To find which of 8 crystals of space group P-43m that contain antimony reaches an elastic constant C12 of 41.10 GPa to within 0.60 GPa, candidates were calculated in turn using PET-OMAD-S as implemented in UPET.

Values of the formation energy from earlier calculations are available for all candidates and are given in the table.

| candidate | formation energy (eV/atom) |
|---|---|
| In3BSb4 | 0.147 |
| Mg3Cu3Sb4 | -0.003 |
| Ga4SbP3 | -0.282 |
| Cu3SbTe4 | 0.054 |
| B4SbP3 | -0.141 |
| Al3GaSb4 | -0.117 |
| In4SbP3 | -0.135 |
| Al4SbP3 | -0.406 |

Earlier results for crystals of space group P-43m that contain antimony show that those with a higher formation energy mostly have a lower elastic constant C12, and this trend guided the choice.

A calculation for Mg3Cu3Sb4, the first candidate, yields 51.87 GPa. Too high a value calls for a higher formation energy, so In3BSb4, with 0.147 eV/atom, follows and gives 41.03 GPa. This crystal is therefore the one that was sought, and the search ended there.